The target is a band gap of 1.14 eV ± 0.06 eV for InSe (P6_3/mmc). The required biaxial strain in the (0001) plane is found from HSE06@PBE runs in GPAW 26.7.0. The calculations use structures previously relaxed with PBE+D3(BJ). The accessible settings are restricted to -4.5, -3, -1.5 and 0 %.

At 0 %, the result is 0.98 eV.

Since the first run used an end setting and fell short, the remaining candidates lie on one side only. The next run, at −3 %, gives 1.54 eV.

From a straight line through the last two points, the target lies near −0.9 %. The run at −1.5 %, closest to it, yields 1.27 eV.

The neighbouring settings −1.5 % and 0 % bracket the target of 1.14 eV, but neither result is within tolerance. The closest is −1.5 %, with 1.27 eV. Linear interpolation between the two reaches the target at about −0.8 %.